Calculations with LDA, performed in SIESTA, are used to determine the biaxial strain in the (110) plane at which AlPt3 (Cu3Au type) attains a density of 17.59 g/cm³, within 0.03 g/cm³. No settings other than -1.6, -0.8, 0, +0.8 and +1.6 % are accessible to calculation.

The search begins at 0 %, where the result is 17.78 g/cm³.

At this stage the result was too high. It is known that stretching a crystal usually lowers its density. Accordingly, the search moved to +0.8 %, where the calculated value was 17.61 g/cm³.

This satisfies the tolerance. In total the search comprised two runs.